We want to find the pressure that brings the lattice parameter a of NaLaZr2O6 (P4/mmm) to 4.0128 Å, with a tolerance of 0.0060 Å, using PBE calculations in the unnamed plane-wave code. In this exercise the calculations can be carried out only at the settings 0, 4, 8, 12 and 16 GPa, so the answer must be chosen from among these values.

A first calculation at 8 GPa yields 4.0407 Å. So far the value is too high. Since pressure usually shortens the lattice parameters, the next setting should lie on the side that corrects this, and we therefore try 16 GPa, which gives 3.9823 Å. If the last two results are joined by a straight line, the target falls at about 11.8 GPa. We calculate at 12 GPa, the available setting nearest to it, and get 4.0104 Å. The result is within the tolerance of the target, so we stop here, having made three runs.

All of the runs described above appear in the following table, kept in their original order.

```
pressure (GPa)   a (Å)
8               4.0407
16              3.9823
12              4.0104
```